This section describes a search over 9 crystals with the rock-salt structure. The target is a shear modulus of 159.35 GPa, with a tolerance of 5.00 GPa, and each shear modulus is computed with optB88-vdW in VASP, one candidate at a time.

The table below gives the mean nearest-neighbour distance for each candidate, taken from earlier calculations.

| candidate | mean nearest-neighbour distance (Å) |
|---|---|
| ZrN | 2.2979 |
| ScN | 2.2524 |
| HfB | 2.4180 |
| TlI | 3.5053 |
| HfN | 2.2662 |
| InN | 2.3514 |
| LaBi | 3.3197 |
| YN | 2.4475 |
| TiN | 2.1226 |

In crystals with the rock-salt structure, as earlier results show, the shear modulus mostly decreases as the mean nearest-neighbour distance becomes larger. This served as our guide in the search.

1. Our first candidate, InN, gives a shear modulus of 97.91 GPa.
2. Too low, so we move to a smaller mean nearest-neighbour distance. The candidate TiN has 2.1226 Å and gives 190.32 GPa.
3. The next candidate is chosen with a straight line through the last two results, which meets the target at a mean nearest-neighbour distance of about 2.1993 Å. This is closest to ScN (2.2524 Å), which gives 161.64 GPa.

This crystal is the one the search was after. Finding it took three runs in total.